# Determination of the strain along [010] under uniaxial stress at which TiSnTe4 (P2/m) attains a specified transverse strain

The aim is a transverse strain of 0.535 % (tolerance 0.050 %) for TiSnTe4 (P2/m), to be reached by adjusting the strain along [010] under uniaxial stress. All runs are carried out with the unnamed code at the PBE+D3(BJ) level. Calculations are available only at the settings -2, -1, +1 and +2 %.

At +1 %, a value of -0.242 % is obtained. So far the value is too low. It is known that a crystal that is stretched in one direction usually shrinks across it, and the search is therefore moved to -1 %, where 0.256 % results. A straight line through the last two runs reaches the target at about -2.1 %. The nearest available setting, -2 %, gives 0.549 %. The target of 0.535 % is thus reached within the tolerance, and the search ends here.